Using VASP with revPBE, we looked for the volume per atom at which K2S (antifluorite) attains a pressure of −0.6 GPa, accepting results within 0.1 GPa. Runs are available at 35.091, 35.822, 36.553, 37.284 and 38.015 Å³ and at no other settings.

A first run at 35.091 Å³ returns 0.7 GPa. The value so far is too high. Since a smaller volume means a higher pressure, the next run moved to 35.822 Å³, which gave 0.3 GPa. From a straight line through the last pair of results, the target should be reached near 37.47 Å³. The nearest setting available to us is 37.284 Å³, and it yields −0.3 GPa. Following a straight line through the two most recent runs, we expect the target around 38.02 Å³. At 38.015 Å³, the nearest available setting, we obtain −0.6 GPa. This is close enough to −0.6 GPa to satisfy the tolerance, and the search stops at this point.